Target: a lattice parameter a of 2.4993 Å (tolerance 0.0005 Å) for BN (P-6m2), adjusted through the pressure. Method: GFN1-xTB, tblite. Calculations are available only at 0, 1.5, 3 and 6 GPa.

The search starts at 0 GPa, with a result of 2.5048 Å. Because pressure usually shortens the lattice parameters and the present value is too high, setting 3 GPa was taken next. It gave 2.4995 Å. With this result inside the tolerance, the search is complete. It required two runs.